# Reaching a target mean nearest-neighbour distance in FeSi (P2_13) by varying the pressure

The aim is to find the pressure at which the mean nearest-neighbour distance of FeSi (P2_13) reaches 2.2386 Å, within 0.0010 Å. Calculations with r2SCAN in VASP are used to answer this. Runs can be performed at 0, 4, 8 and 12 GPa, and at no settings in between.

A first calculation at 0 GPa returns 2.2567 Å. At this point the result is too high. It is known that pressure usually brings the atoms closer together. This points the search toward 8 GPa, where the value is 2.2386 Å. This meets the target of 2.2386 Å within the tolerance, so the search stops after two runs.